Suppose we want a crystal with a work function of 4.76 eV, give or take 0.04 eV, among 16 sheets that contain tantalum. We calculate the work function of the candidates one by one with PBE, using GPAW 26.7.0. Earlier calculations already give the mean nearest-neighbour distance of each candidate, as listed in the following table.

```
candidate,mean nearest-neighbour distance (Å)
ZrHfTa2Se8,2.632
ZrTaSe4,2.632
TaNbPdTe6,2.730
TaMoSe2S2,2.477
Hf2TaSe6,2.644
ZrTaMoTe6,2.792
TaNb2O6,2.010
Ta4TeSe,2.820
HfTaTe4,2.835
HfTaTeSeS2,2.576
Ta2PdS6,2.420
TaSbSe4,2.635
TaSn2Se5S,2.592
ZrTiTaSe6,2.605
TaSnSe3S,2.562
TaNb2Te6,2.787
```

Our choice was guided by earlier results for sheets that contain tantalum, which show that those with a larger mean nearest-neighbour distance mostly have a smaller work function.

The calculation for TaNb2O6, the first candidate, gives 5.29 eV. That lies above the target, so we move to Ta2PdS6, which has a larger mean nearest-neighbour distance of 2.420 Å. The calculation gives 5.52 eV. The result for Ta2PdS6 moved away from the target, against the rule of thumb. So the mean nearest-neighbour distance is not all that counts, and we continue the search. Since we are above the target, we look for a larger mean nearest-neighbour distance. For TaNb2Te6 it is 2.787 Å, and the result is 4.65 eV. A linear estimate from the last two results points to a mean nearest-neighbour distance of roughly 2.741 Å. Among the crystals not yet calculated, TaNbPdTe6 is nearest at 2.730 Å, and we obtain 4.68 eV. If the result changes linearly with the mean nearest-neighbour distance through the last two points, the target lies at about 2.578 Å. We therefore take HfTaTeSeS2, whose mean nearest-neighbour distance of 2.576 Å is the closest left, and get 4.77 eV. With 4.77 eV, HfTaTeSeS2 is a crystal that meets the target. That took five runs.